**Which of the crystals of space group Cm has the wanted effective hole mass**

Among 11 crystals of space group Cm, we look for one with an effective hole mass of 0.83 mₑ, to within 0.10 mₑ. Each candidate is calculated in turn with LAK, using VASP. The structures used here were not relaxed with the same method. They had been relaxed earlier with PBE.

For each candidate the band gap is known from earlier calculations, and the values are as follows.

```
candidate     band gap (eV)
Al3InO6                3.42
SrCaSnPbO6             1.45
MgZn2O3                2.08
AlGa5N6                2.89
ScAl2GaIn2N6           2.23
Al2InSbAs2             1.43
HfGeSn2N4              1.66
Al4SbAs2P              1.51
Si6GeSnC8              1.56
Al2GaInO6              3.36
MgZn6CdO8              1.41
```

Among crystals of space group Cm, a larger band gap has mostly gone with a larger effective hole mass in earlier results. We use this to decide which candidate to try. The first candidate is Al3InO6, and its effective hole mass comes out as 5.05 mₑ. Too high. The next candidate, MgZn6CdO8, has a smaller band gap of 1.41 eV and gives 0.68 mₑ. The result falls short of the target. Next comes Al4SbAs2P, with a larger band gap of 1.51 eV, and it gives 0.28 mₑ. The result for Al4SbAs2P moved away from the target, against the rule of thumb, so the band gap is not all that counts. We continue with the search. Since the value is too low, we pick a candidate with a larger band gap. That is HfGeSn2N4, at 1.66 eV, which yields 0.58 mₑ. Since the value is too low, we pick a candidate with a larger band gap. That is ScAl2GaIn2N6, at 2.23 eV, which yields 0.77 mₑ. This crystal satisfies the requirement, and we can stop after five runs.